The question here is at which share of Te replaced by Se the volume per atom of Te (P3_121) reaches 31.04 Å³, within 0.40 Å³. We answer it with LDA calculations in GPAW 26.7.0. The available settings are limited to 0, 33.3, 66.7, 83.3 and 100 %.

We start at 33.3 % and get 27.85 Å³.

Since the value is too low and one run shows no direction, we add a run at 0 %. It comes out at 30.90 Å³.

The result falls within the tolerance, so the search is finished after two runs.